**Searching crystals of space group P-43m for a target band gap**

We are looking among 13 crystals of space group P-43m for one with a band gap of 1.16 eV, give or take 0.10 eV. Candidates are calculated one by one with r2SCAN+rVV10 in VASP.

From earlier calculations, the candidates have the following values of formation energy:

\begin{tabular}{lr}
\hline
candidate & formation energy (eV/atom) \\
\hline
Au4BrN & 0.522 \\
Ti4NiPt3Ge4 & -0.900 \\
Zn4Te3S & -0.608 \\
Na2Mg3Te4 & -0.976 \\
Al4Sb3P & -0.299 \\
Ge5Sn3 & 0.042 \\
ZnCd3Te4 & -0.510 \\
H4BrN & -0.660 \\
Ga4Sb3P & -0.226 \\
TaSi3Ge4 & 0.425 \\
Si3Ge4Sn & 0.063 \\
Zn4TeS3 & -0.840 \\
Ti4Ni3PtGe4 & -0.785 \\
\hline
\end{tabular}

The choice is guided by earlier results for crystals of space group P-43m, where a higher formation energy usually came with a smaller band gap.

We start with Zn4TeS3. Its band gap is 1.66 eV. Since the value is too high, we try H4BrN, which has a higher formation energy of -0.660 eV/atom. Result: 4.83 eV. That went the wrong way. H4BrN does not follow the rule of thumb, which tells us formation energy is not all that counts. On with the search. Since the value is too high, we try TaSi3Ge4, which has a higher formation energy of 0.425 eV/atom. Result: 0.00 eV. From the last two runs, a linear estimate suggests a formation energy near 0.164 eV/atom. Si3Ge4Sn is closest among the rest at 0.063 eV/atom, and it comes out at 0.48 eV. A linear estimate from the last two points lands at about -0.450 eV/atom for formation energy. The closest remaining candidate is ZnCd3Te4 (-0.510 eV/atom), which gives 1.28 eV. The straight line through the two most recent results hits the target at about -0.424 eV/atom in formation energy. Nearest remaining is Al4Sb3P, at -0.299 eV/atom, giving 1.17 eV. This is the crystal we were looking for, so the search stops after six runs.